Biaxial strain in its plane needed to reach a target minimum direct gap in SnO (single layer)

The task is to find the biaxial strain in its plane at which SnO (single layer) has a minimum direct gap of 3.22 eV, to within 0.03 eV. The calculations use PBE in Quantum ESPRESSO. Calculations are available only at the following settings: -2, -1, 0, +1 and +2 %.

At 0 %, the starting point, the result is 3.06 eV.

That lies too low. To learn which way the value moves, a second run is made at -2 %. It gives 3.31 eV.

A straight line through the last two runs reaches the target at about -1.3 %. The nearest available setting is -1 %, which gives 3.22 eV.

This is close enough to 3.22 eV to stop, after three runs in total.